Objective: an effective hole mass of 0.8 mₑ ± 0.1 mₑ among 10 crystals of space group Amm2. Method: rSCAN in VASP 6.6.1, one candidate per run. Earlier calculations give the following values of band gap for the candidates.

| candidate | band gap (eV) |
|---|---|
| NaLaTi2S6 | 0.327 |
| Mg2Cd2SeS3 | 2.140 |
| Hf2SnPb3O9 | 3.237 |
| Zr2SnPb3O9 | 3.226 |
| TaPb2BiO6 | 1.867 |
| Ga4As3P | 1.164 |
| Al4As3P | 1.628 |
| Al3InO4 | 2.429 |
| Mg2ZnCdSeS3 | 2.101 |
| BaHf2PbO6 | 4.220 |

In earlier results for crystals of space group Amm2, band gaps and effective hole masses mostly moved in the same direction: a larger band gap, a larger effective hole mass. This trend guides the selection here.

Mg2ZnCdSeS3 is calculated first and gives 0.5 mₑ. Too low. Moving to a larger band gap, Zr2SnPb3O9 (3.226 eV) is calculated and yields 0.8 mₑ. The value agrees with 0.8 mₑ within tolerance, which identifies this crystal as the one being searched for.